## Biaxial strain in the (0001) plane as a means to set the mean nearest-neighbour distance of AlP (NiAs type)

We determine, with PET-OMat-S in UPET, the biaxial strain in the (0001) plane at which AlP (NiAs type) attains a mean nearest-neighbour distance of 2.5268 Å to within 0.0010 Å. The accessible settings are restricted to -0.5, 0, +0.5 and +1 %.

A first calculation at +1 % yields 2.5400 Å.

The value is too high. Since stretching a crystal usually moves its atoms apart, the next setting is 0 %, which gives 2.5286 Å.

Continuing beyond the last setting to -0.5 % gives 2.5235 Å.

The search ends without a match. The target of 2.5268 Å falls between the results for -0.5 % and 0 %, adjacent settings, yet neither is within tolerance. The nearest is 0 % (2.5286 Å). Interpolating linearly, the target would be reached at about -0.18 %.